# The share of Se replaced by O at which ZnSe (zinc blende) reaches the wanted volume per atom

To find the share of Se replaced by O at which ZnSe (zinc blende) has a volume per atom of 12.1 Å³ (within 0.5 Å³), I did a series of AM05 runs with SIESTA. We can run at 0, 25, 50, 75 and 100 %, but not at anything in between or beyond those.

A first calculation at 25 % came out at 19.3 Å³. That is above the target. To see which way the value moves, a second run was needed, and at 50 % it gave 16.4 Å³.

Still short of the target, though heading the right way, so I pushed on to 75 % and got 14.0 Å³. Going by a straight line through the two most recent runs, the target should lie near 95 %. I used the nearest available setting, 100 %, which gave 11.8 Å³. That falls within the tolerance, so no further runs were needed.

The table below gathers all of those runs, in the order they were made.

<table>
<tr><th>share replaced (%)</th><th>volume per atom (Å³)</th></tr>
<tr><td>25</td><td>19.3</td></tr>
<tr><td>50</td><td>16.4</td></tr>
<tr><td>75</td><td>14.0</td></tr>
<tr><td>100</td><td>11.8</td></tr>
</table>